We sought the pressure at which the minimum direct gap of Ca3WO6 (R-3) reaches 5.994 eV, within 0.009 eV. The minimum direct gap was calculated with PBE0@PBE in GPAW. The crystal structures had been relaxed beforehand with PBEsol. Only 0, 4, 8 and 16 GPa are available as settings for the runs.

The run at 8 GPa gives 6.045 eV. This is too high. To find the direction, we made a second run at 0 GPa, which gives 5.942 eV. A straight line through the last two runs points to about 4.0 GPa. The run at 4 GPa, the nearest setting, gives 5.997 eV. The search stops here, since the result matches 5.994 eV within the tolerance.